Calculations with PBEsol in the unnamed code are used to determine the thickness of a film with (001) faces at which the electron affinity of Sr3SiO (Pnma) comes to 1.79 eV, within a tolerance of 0.03 eV. Runs can be made at 3.5, 7, 10.6 and 14.1 Å, but not at values in between or beyond these.

The search opens with a run at 14.1 Å, and the result is 1.66 eV. The first run already used a setting at one end of the available range, and its value came out too low. Only settings on one side of it are therefore left to try, so the search moves on to 10.6 Å, which gives 1.73 eV. Since the value moved toward the target but fell short, we go on to 7 Å and obtain 1.80 eV. That is within the tolerance around the target of 1.79 eV, which brings the search to an end.